At what biaxial strain in the (0001) plane does the volume per atom of KCaCO3F (P-6m2) reach 15.100 Å³, to within 0.040 Å³? We answer this with calculations using PBE in VASP 6.6.1. We are restricted to the settings -2, -1, 0, +1 and +2 %, and no other runs can be performed.

Our first run is made at 0 %, and it gives 14.880 Å³.

So far the value is too low. Since stretching a crystal usually gives it more volume, the next setting should lie on the side that corrects this, and we therefore try +2 %, which gives 15.333 Å³.

From a linear estimate through the last two runs, the target should lie near +1.0 %. The closest setting on offer is +1 %, which gives 15.104 Å³.

The result is within the tolerance of the target, so we stop here, having made three runs.